Finding the pressure that gives HfCo2Si2 (I4/mmm) a chosen mean nearest-neighbour distance

This part searches for a value of the pressure that brings the mean nearest-neighbour distance of HfCo2Si2 (I4/mmm) to 2.321 Å. Results within 0.003 Å count as a match. The method is PBE, and the program is GPAW. We were limited to runs at 0, 4, 8, 12 and 16 GPa.

I started at 0 GPa. This gives 2.373 Å. So far the result is too high. Since pressure usually brings the atoms closer together, the next setting should be 4 GPa. The run with 4 GPa gives 2.358 Å. The last two runs define a straight line. This line reaches the target at roughly 13.9 GPa. The run at the nearest setting, 12 GPa, gives 2.332 Å. A straight line through the last two runs reaches the target at about 15.4 GPa. The nearest available setting is 16 GPa. It gives 2.320 Å. This result is within the tolerance of the target. The search ends here.